The question is which biaxial strain in the (10-10) plane brings the strain normal to the plane of LaCuO2 (R-3m) to -1.36 %, within 0.10 %. Each run uses PET-OMat-S in UPET 0.3.1. Only the settings -1.6, -0.8, +0.8 and +1.6 % are available for runs.

A first calculation at -1.6 % yields 1.38 %. Because a crystal that is stretched in a plane usually gets thinner across it, a value that is too high points to -0.8 %. That setting gives 0.65 %. A linear estimate from the last two runs puts the target near +1.40 %. The closest setting, +1.6 %, yields -1.38 %. That meets the target of -1.36 % within tolerance. The search stops here, after three runs.